This search looks for the biaxial strain in the (0001) plane giving InTe (P-6m2) a minimum direct gap of 0.45 eV, with a tolerance of 0.03 eV. Each run is an r2SCAN calculation in VASP. Before these calculations, all structures were relaxed with PBE+D3(BJ). For reference, the available settings are -1.5, -0.75, 0, +0.75 and +1.5 %, and no others.

Starting at 0 %, the result is 0.62 eV.
Too high so far. A second run at -1.5 % is needed to see which way to move. Result: 0.93 eV.
A straight line through the last two runs reaches the target at about +0.82 %. The nearest setting available is +0.75 %, which gives 0.47 eV.
This meets the target of 0.45 eV to within the tolerance, and the search ends.